### Tuning the maximum zone-centre phonon frequency without LO shift of C (P6_3/mmc) by biaxial strain in the (0001) plane

Aim: find the biaxial strain in the (0001) plane at which C (P6_3/mmc) has a maximum zone-centre phonon frequency without LO shift of 1326 cm⁻¹ (tolerance 8 cm⁻¹). Method: rVV10, run in the unnamed plane-wave code. We are restricted to 0, +1, +2 and +3 %. Any other setting cannot be run.

At +1 % the result is 1441 cm⁻¹.

Result above target, direction not yet known. A further run at +2 % gives 1385 cm⁻¹.

Drawing a straight line through the last two points puts the target near +3.1 %. The closest setting on offer is +3 %. Result: 1330 cm⁻¹.

This is close enough to 1326 cm⁻¹, so the search ends here, after three runs.